Which strain along [110] under uniaxial stress gives RbZn4As3 (P4/mmm) a uniaxial stress of 0.32 GPa? The tolerance is 0.06 GPa. Runs with rev-vdW-DF2 in CP2K 2026.2 settle this. Runs are available only at the following settings: -1.6, -0.8, +0.8 and +1.6 %.

A first calculation at +1.6 % yields 0.59 GPa.

It is known that more stretching needs more tensile stress. The value reached so far is too high. The next run therefore uses +0.8 %. Its result is 0.29 GPa.

This lies within the tolerance, and the search ends.

Interpolation between the runs puts exactly 0.32 GPa at about +0.880 %.